The question here is at which biaxial strain in the (001) plane the volume per atom of MgCd3S4 (Cmmm) reaches 19.88 Å³, within 0.06 Å³. We answer it with PBE calculations in GPAW 26.7.0. Runs can be done at -3.6, -2.4, -1.2 and 0 %, but not at any setting in between or beyond.

Our starting point is 0 %, which gives 20.04 Å³. The current result is too high. Given that stretching a crystal usually gives it more volume, the setting -2.4 % is the sensible next step, and it yields 19.48 Å³.

Drawing a straight line through the last two points puts the target near -0.7 %, so we run at -1.2 %, the closest setting available, and get 19.75 Å³. No setting hits the target. The target of 19.88 Å³ lies between the results for -1.2 % and 0 %, which are neighbouring settings, but neither is close enough. The nearest is -1.2 % with 19.75 Å³. A straight line between the two results reaches the target at about -0.7 %.